We have been determining, by calculation with rev-vdW-DF2 in VASP 6.6.1, which biaxial strain in the (010) plane gives SeBr (Aea2) an effective electron mass of 0.65 mₑ to within 0.01 mₑ. Only the settings -0.8, 0, +0.8 and +1.6 % were available for runs, and no values between them have been computed.

The first run, at 0 %, gave 0.68 mₑ. That was higher than wanted, but one run could not show which way to go, so we probed at +0.8 % as well and found 0.73 mₑ.

A linear estimate from the latest two points places the target at roughly −0.48 %, and the run at the nearest setting, −0.8 %, returned 0.65 mₑ. Since this is within the tolerance, the search was complete.